## Searching crystals that contain aluminium for a given longitudinal speed of sound

Calculations with SevenNet-0 in SevenNet are run on 12 crystals that contain aluminium in turn. The aim is a longitudinal speed of sound of 4.17 km/s. The tolerance is 0.08 km/s.

For each candidate, the volume per atom is already known from earlier calculations. The table shows these values.

| candidate | volume per atom (Å³) |
|---|---|
| Al4AsP3 (R-3m) | 16.696 |
| AlGa4SbAs4 (R3m) | 24.830 |
| TiAl (P4/mmm) | 16.222 |
| Al4As3P (Pm-3m) | 18.055 |
| Al2CuPt (Cm) | 14.322 |
| Al6Co2NiRu3 (P-3m1) | 12.696 |
| TaAlCo2 (P4/mmm) | 13.012 |
| Al5Ni3CuIr (P4mm) | 12.763 |
| Al2In3BAs6 (Cm) | 24.428 |
| Ti2Al5CoCuIr (Pm) | 14.256 |
| AlIn2As3 (P3m1) | 27.544 |
| ZrHfAl6 (Cmcm) | 17.332 |

In earlier results for crystals that contain aluminium, the volume per atom and the longitudinal speed of sound mostly move in opposite directions. Candidates with a larger volume per atom are therefore expected to have a lower longitudinal speed of sound. This guides the choice.

Candidate one is TaAlCo2. It yields 4.76 km/s. The target is lower than this result. The next choice is TiAl, whose volume per atom is larger, at 16.222 Å³. It gives 6.15 km/s. The result for TiAl moved away from the target, against the rule of thumb. So the volume per atom is not all that counts. The search continues. Since the value is too high, the next crystal needs a larger volume per atom. AlGa4SbAs4 has a volume per atom of 24.830 Å³. Its calculated value is 4.14 km/s. The sought crystal has been found. No further candidates are checked.